### Finding the biaxial strain in the (0001) plane that gives Si5SnC6 (R3) a chosen minimum direct gap

Using GFN1-xTB in tblite, we look for the biaxial strain in the (0001) plane at which Si5SnC6 (R3) reaches a minimum direct gap of 2.79 eV, allowing a deviation of 0.02 eV. Runs exist for -1.6, -0.8, 0, +0.8 and +1.6 % and for no other settings, so the question has to be answered on this grid.

The first run, at +0.8 %, gives 3.07 eV.

Too high, then. To learn which way to go, a second run is made at 0 %, and it gives 2.97 eV.

A linear estimate based on the last two runs places the target at roughly -1.44 %. At -1.6 %, the closest setting we can use, the result is 2.74 eV.

The target thus lies between the results at -1.6 % and 0 %, so the next run is at -0.8 %, between the two. It gives 2.86 eV.

The search therefore ends without a setting that reaches the target within the tolerance. The results for -1.6 % and -0.8 %, which sit next to each other in the range, bracket the target of 2.79 eV, but both lie outside the tolerance. The best we can report is -1.6 %, with 2.74 eV, and a linear interpolation places the target at roughly -1.27 %.

For reference, the runs described in this section are gathered below, listed in the order in which they were performed.

<table>
<tr><th>strain (%)</th><th>minimum direct gap (eV)</th></tr>
<tr><td>0.8</td><td>3.07</td></tr>
<tr><td>0</td><td>2.97</td></tr>
<tr><td>-1.6</td><td>2.74</td></tr>
<tr><td>-0.8</td><td>2.86</td></tr>
</table>